This experiment searches 14 crystals of three elements for a degree of spin polarisation near the Fermi level of 55 %, allowing 3 % either way. Each candidate is calculated separately with WC, using GPAW.

For every candidate, the mean atomic mass is known in advance:

```
candidate,mean atomic mass (u)
TaMnN2 (P-6m2),66
RbMnSb (P4/nmm),87
TiCuMo (half-Heusler),69
RbMnBi (P4/nmm),116
Mn3InC (Pm-3m),58
NbCo2Ni (P4/mmm),67
K2MoCl6 (Fm-3m),43
Fe6SiPb (R-3m),71
MnInNi2 (Heusler),72
MnFe2Si (Heusler),49
LiFeH4 (Cmmm),11
ZnCo3C (Pm-3m),51
FeNiAs (P-62m),63
MnNi2Sn (Heusler),73
```

In earlier results for crystals of three elements, those with a higher mean atomic mass mostly had a lower degree of spin polarisation near the Fermi level. This trend is used to decide which candidate to try next. The first candidate is K2MoCl6, with a degree of spin polarisation near the Fermi level of 100 %. The value is too high. We move to a higher mean atomic mass and take MnNi2Sn (73 u), which gives 28 %. From the last two points, a straight line suggests a mean atomic mass of about 62 u. Among those left, FeNiAs is closest at 63 u. Its result is 55 %. The deviation is within the tolerance. The crystal sought has therefore been found after three runs.